Hf3TeSe5 (single layer): finding the share of Se replaced by S that gives a chosen band gap

Goal: find the share of Se replaced by S at which Hf3TeSe5 (single layer) has a band gap of 0.72 eV (±0.02 eV). All runs used LDA in PySCF 2.15.1. The structures were relaxed with PBE beforehand. Runs are only available at 0, 20, 60, 80 and 100 %.

At 100 % the result is 0.90 eV.

The value from the first run, at the edge of the available settings, is too high. That leaves one direction only, and 80 % gives 0.78 eV.

That moved the right way but too little. At 20 % I get 0.48 eV.

Drawing a straight line through the last two results gives about 68 %. At 60 %, the closest setting, the result is 0.72 eV.

That is within the tolerance, so the search stops here.